Which of these 11 crystals that contain gallium has a band gap of 1.99 eV, within 0.09 eV? We calculate the band gap one candidate at a time with LAK in VASP 6.6.1. Before these calculations, the structures had been relaxed with PBEsol.

The mean atomic mass of each candidate is already known and listed here.

```
candidate     structure  mean atomic mass (u)
Ga4Sn3Pb          I-42m                105.28
Sc2Al2GaInN6         Cm                 34.37
Al2GaInP4            Cm                 45.30
Ga3SbAs2           P3m1                 80.13
GaIn4SbAs4          R3m                 95.05
GaInN2             P3m1                 53.14
Ga2PN                Pm                 46.11
Ga2Ag2SeS3           P1                 66.29
Nb3Ga             Pm-3n                 87.11
Ga2In3As3P2        Imm2                 77.06
AlGaCu2O4          Pnnm                 35.97
```

In earlier results for crystals that contain gallium, the band gap was mostly smaller where the mean atomic mass was higher. This tells us which candidate to try next.

For Ga2PN, the first candidate, the band gap is 0.00 eV. Too low, which points to a lower mean atomic mass. AlGaCu2O4, at 35.97 u, gives 1.98 eV. The search stops with this crystal, since it is the one we were looking for.